# A search among crystals of two elements for a given density

The goal is a density of 5.20 g/cm³, within 0.50 g/cm³. We test 9 crystals of two elements one by one, using HSE12 in the unnamed code.

The mean atomic mass is known for every candidate. It is listed below.

| candidate | structure | mean atomic mass (u) |
|---|---|---|
| CaO | rock salt | 28.0 |
| PtRu | P4/nmm | 148.1 |
| AlIr7 | I4/mmm | 171.6 |
| Al2Os | Pnma | 81.4 |
| TeS3 | R-3c | 55.9 |
| Ag5Sn | R32 | 109.7 |
| AuSn | NiAs type | 157.8 |
| AlRu7 | I4/mmm | 91.8 |
| Pt2B | Pnnm | 133.7 |

Among crystals of two elements, those with a higher mean atomic mass mostly have a higher density, according to earlier results. The search uses this trend.

For AlRu7, the first candidate, the density is 11.41 g/cm³.

Since the value is too high, we try CaO. Its mean atomic mass of 28.0 u is lower. The result is 3.39 g/cm³.

The last two results suggest, by a linear estimate, a mean atomic mass of about 42.4 u. TeS3 is closest among those left, at 55.9 u. It yields 4.52 g/cm³.

By a straight line through the last two points, the target lies near a mean atomic mass of 72.7 u. We take Al2Os, with 81.4 u, and obtain 9.80 g/cm³.

The search ended without a match. The results so far and the search rule place the wanted mean atomic mass between 55.9 u and 81.4 u. No untried candidate falls in that range. The closest result was that of TeS3, at 4.52 g/cm³.